For NaF (rock salt), the share of F replaced by H is sought at which the bulk modulus equals 26.46 GPa to within 2.00 GPa. The runs use r2SCAN+D3(BJ) in GPAW. Calculations can be done at 0, 25, 50, 75 and 100 % and at no other setting.

The first value, obtained at 75 %, is 32.43 GPa.

This is too high, and one run does not show which way to go, so a second run is made at 50 %. It gives 39.81 GPa.

A straight line through the two latest results crosses the target near 95 %. The closest available setting is 100 %, and it yields 26.24 GPa.

With this value the target of 26.46 GPa is met, and no further run is needed.